Finding the pressure that gives SnSiO4 (P2_1) a desired mean nearest-neighbour distance

This section seeks the pressure at which SnSiO4 (P2_1) attains a mean nearest-neighbour distance of 1.75 Å, to within 0.01 Å, using PBEsol as implemented in VASP. Calculations are available only at 0, 2.5, 5 and 7.5 GPa, so the answer can be given only in terms of these settings.

Starting at 7.5 GPa, the first run returns 1.79 Å.

The opening run used a setting at the limit of the range, and its value turned out to be too high. This left only one side of the range open, so the search moved on to 2.5 GPa, where the value was 1.77 Å.

The last step went in the right direction but not far enough, so the next run is made further on, at 0 GPa, giving 1.74 Å.

The result is thus within the tolerance, which concludes the search after three runs.

Interpolation between the calculated points places the setting for exactly 1.75 Å at about 0.83 GPa.